The workflow calculates the maximum zone-centre phonon frequency without LO shift of 10 crystals that contain oxygen, one at a time. It stops when a result lies within 20.00 cm⁻¹ of 786.94 cm⁻¹. The calculations use MACE-MPA-0+D3(BJ) in MACE. The table below gives the known mean nearest-neighbour distance of each candidate. The values are taken from earlier calculations.

| candidate | structure | mean nearest-neighbour distance (Å) |
|---|---|---|
| LuGaO3 | R-3c | 2.00 |
| Mg3ZnO4 | P4/mmm | 2.11 |
| Al2Ge4O11 | P-1 | 1.75 |
| YAgSeO | I4_1md | 2.35 |
| HfSi2SnO8 | P2 | 1.82 |
| TaAl3O7 | Cmmm | 1.89 |
| HfTeO4 | Cmmm | 2.11 |
| LaScAl2O6 | P-3m1 | 1.93 |
| YTaO4 | C2/m | 1.98 |
| MgZn5O6 | P31m | 1.98 |

In earlier results for crystals that contain oxygen, the mean nearest-neighbour distance and the maximum zone-centre phonon frequency without LO shift mostly move in opposite directions. Candidates with a larger mean nearest-neighbour distance are therefore expected to have a lower maximum zone-centre phonon frequency without LO shift. This guides the choice.

The first calculation is for LuGaO3. The maximum zone-centre phonon frequency without LO shift is 708.37 cm⁻¹. The value is too low. LaScAl2O6 is calculated next, because its mean nearest-neighbour distance of 1.93 Å is smaller. The result is 799.18 cm⁻¹. This crystal is the one that was looked for. The search ends here.